The task is to find the biaxial strain in the (001) plane at which Sr2TiSnO6 (I4/m) has a band gap of 2.800 eV. A deviation of 0.006 eV is allowed. Each run uses PBEsol in CP2K 2026.2. The calculations can be done only at -0.5, 0, +0.5 and +1 %.

The first setting tried is 0 %. It yields 2.756 eV. The value falls short of the target. A second run is needed to see the trend. At +1 % we get 2.673 eV. A linear estimate from the last two runs points to about -0.53 %. We take the nearest setting, -0.5 %. The result is 2.798 eV. This result matches 2.800 eV within the tolerance. So the search is complete.